Dependence of the band gap of Al2SeS (Pmn2_1) on strain along [001] under uniaxial stress

This section determines, by LDA calculations in Quantum ESPRESSO, the strain along [001] under uniaxial stress for which the band gap of Al2SeS (Pmn2_1) is 1.639 eV, within 0.005 eV. The structures used here had been relaxed previously with a separate method, PBE. No settings other than -1, -0.5, 0, +0.5 and +1 % are accessible to calculation.

The initial run is made at 0 % and gives 1.617 eV. This value is too low, and a single run does not show which way to go. A second run is therefore made at -0.5 %, giving 1.595 eV.

A straight line through the last two runs reaches the target at about +0.50 %. The nearest available setting, +0.5 %, gives 1.639 eV. As this is within the tolerance of the target value, no further runs were made. The search required three runs.